We searched among 12 crystals that contain strontium for one with a density of 3.175 g/cm³, within 0.100 g/cm³, calculating the density of one candidate at a time with PBE in VASP.

The table below listed the candidates with their mean atomic mass, which was known before the search began.

<table>
<tr><th>candidate</th><th>structure</th><th>mean atomic mass (u)</th></tr>
<tr><td>SrB3</td><td>Cu3Au type</td><td>30.0</td></tr>
<tr><td>SrScH6</td><td>Pm</td><td>17.3</td></tr>
<tr><td>Sr2C</td><td>rutile</td><td>62.4</td></tr>
<tr><td>SrHf2O5</td><td>Cmcm</td><td>65.6</td></tr>
<tr><td>SrTiC2</td><td>P6/mmm</td><td>39.9</td></tr>
<tr><td>SrCo2</td><td>I4/mmm</td><td>68.5</td></tr>
<tr><td>SrMo2Ge2</td><td>P4mm</td><td>85.0</td></tr>
<tr><td>Sr4ZrPt</td><td>I4_1/amd</td><td>106.1</td></tr>
<tr><td>SrTe7</td><td>Im-3m</td><td>122.6</td></tr>
<tr><td>Sr2Si4Bi</td><td>P4/mmm</td><td>70.9</td></tr>
<tr><td>Sr2W</td><td>Pnnm</td><td>119.7</td></tr>
<tr><td>Sr2V</td><td>I4/mmm</td><td>75.4</td></tr>
</table>

Earlier data on crystals that contain strontium showed a higher mean atomic mass mostly paired with a higher density. The next candidate was chosen with this in mind.

A first run was made for Sr2C, giving 3.420 g/cm³. The last value exceeded the target, so SrB3, with its lower mean atomic mass of 30.0 u, was calculated next, giving 3.507 g/cm³. Against expectation, SrB3 took the result further from the target. This showed that more than mean atomic mass was involved, and the search continued. Since the last result was too high, a candidate with a lower mean atomic mass was taken. For SrScH6 (17.3 u), 3.119 g/cm³ was obtained. The value was close enough to 3.175 g/cm³, and the search stopped with this crystal.